Our target is a volume per atom of 15.118 Å³ for Mo4As3P (C2), within 0.020 Å³. We vary the biaxial strain in the (100) plane and calculate each setting with LDA in Quantum ESPRESSO 7.5. We restrict the search to -1, -0.5, 0, +0.5 and +1 %, since the setup allows runs at these settings only.

Our first run uses 0 % and returns 15.235 Å³. The current value is too high, and stretching a crystal usually gives it more volume. The next run therefore uses -1 % and returns 15.019 Å³. A straight line through the last two runs reaches the target at about -0.54 %. The nearest available setting is -0.5 %, and it gives 15.127 Å³. This falls within the tolerance, which completes the search in three runs.